The target is an in-plane stress of −0.44 GPa ± 0.09 GPa for BeSO4 (I-4). The biaxial strain in the (001) plane is varied, and each setting is evaluated with PBEsol in VASP. The runs are restricted to the settings -2, -1, +1 and +2 %.

The search was started at −2 %, where a value of −0.93 GPa was obtained.

It is known that more stretching needs more tensile stress. Because the current value is too low, −1 % was chosen next, and it yielded −0.46 GPa.

With this result inside the tolerance, the search was concluded after two runs.